# Matching a target band gap within crystals that contain sulfur

We are looking for a crystal among 14 crystals that contain sulfur with a band gap of 2.568 eV, give or take 0.100 eV. Each candidate is calculated in turn with HSE06 in VASP 6.6.1.

The mean atomic mass is already known for every candidate, as listed below.

| candidate | structure | mean atomic mass (u) |
|---|---|---|
| GaInAg2S4 | I-42m | 66 |
| Pb2SeS | P-3m1 | 131 |
| AlGaTeS2 | P4_3 | 58 |
| Al2CuAuS4 | I-4 | 55 |
| Zr2HfTiS2O6 | C2 | 47 |
| CsRbS | P4/nmm | 83 |
| Zn2Cd3Te3S2 | R3m | 91 |
| Al3GaAg4S8 | C2 | 52 |
| Li2HgSiTe3S | Cm | 82 |
| Be2GaCuS4 | I-42m | 35 |
| SnS2 | Fd-3m | 61 |
| Ba2SO | Cc | 81 |
| Pt2SeS | P4_2 | 125 |
| MgS | rock salt | 28 |

In earlier results for crystals that contain sulfur, the crystals with a smaller band gap were mostly the ones with a higher mean atomic mass, so we use the mean atomic mass to guide the search.

Starting with Zn2Cd3Te3S2, we get 0.803 eV. That is too low, so we pick a crystal with a lower mean atomic mass next: Be2GaCuS4, whose mean atomic mass is 35 u. It gives 3.421 eV. Drawing a straight line through the last two points, the target should be near a mean atomic mass of 53 u. We take Al3GaAg4S8 (52 u), the nearest one left, and get 2.920 eV. From the last two results, a straight line suggests a mean atomic mass of about 64 u. Among the remaining crystals, GaInAg2S4 with 66 u is closest. It gives 1.578 eV. A straight line through the last two results puts the target at a mean atomic mass of about 56 u. Of the candidates left, Al2CuAuS4 comes nearest (55 u), and it gives 2.535 eV. So this crystal matches within the tolerance, and the search stops here.